## Which strain along [0001] under uniaxial stress gives GaAlAs2 (R3m) the band gap we want

Using TPSS in VASP, we look for the strain along [0001] under uniaxial stress at which GaAlAs2 (R3m) reaches a band gap of 0.95 eV, allowing 0.01 eV either way. The structures used here come from an earlier relaxation with PBEsol. The available settings are 0, +1.2, +2.4 and +3.6 %, and no others can be run.

The first result, at 0 %, is 0.98 eV. The first run already used the setting at one end of the range, and the result came out too high. That leaves only the settings on one side, so the next run uses +2.4 %, which gives 0.89 eV. The last two runs, joined by a straight line, point to about +0.8 %. So we take +1.2 %, the closest available setting, which gives 0.95 eV. With that, the result is inside the tolerance and no further runs are needed.